We want the uniaxial stress of TiAlCoPt (Pmmm) to be -1.8 GPa, within 0.2 GPa. The question is which strain along [100] under uniaxial stress gives this. Calculations with PET-OMat-S in UPET 0.3.1 answer it. A calculation is possible at -2, -1, +1 and +2 %, but at no other setting.

The first run is at -1 %. It gives -1.0 GPa.
We have a value that is too high. It is known that more stretching needs more tensile stress. This points to -2 % as the next setting. That run gives -1.7 GPa.
This meets the target of -1.8 GPa within the tolerance. The search took two runs.